Which of 11 crystals of space group Pmn2_1 that contain sulfur reaches a formation energy of -0.1913 eV/atom, within 0.0400 eV/atom? Candidates are calculated one after another with r2SCAN in the unnamed plane-wave code. Earlier calculations provide the following volumes per atom for the candidates.

| candidate | volume per atom (Å³) |
|---|---|
| ZnAg2SnS4 | 22.968 |
| MgCu2SiS4 | 18.634 |
| HgSO4 | 12.844 |
| Ag3PS4 | 21.497 |
| Li3PS4 | 19.676 |
| Cu3PS4 | 17.142 |
| TiZnCu2S4 | 18.890 |
| Zr2SO3 | 12.075 |
| FeTeS | 17.273 |
| Cu2HgSnS4 | 21.331 |
| Ag3AsS4 | 22.595 |

Earlier results for crystals of space group Pmn2_1 that contain sulfur show that those with a larger volume per atom mostly have a higher formation energy. This guides the choice of the next candidate. Starting with TiZnCu2S4, the calculated formation energy is -0.9206 eV/atom. To raise the value, Ag3AsS4 (volume per atom 22.595 Å³, so larger) is tried: -0.1726 eV/atom. With this result inside the tolerance, this crystal is the answer. The search ends.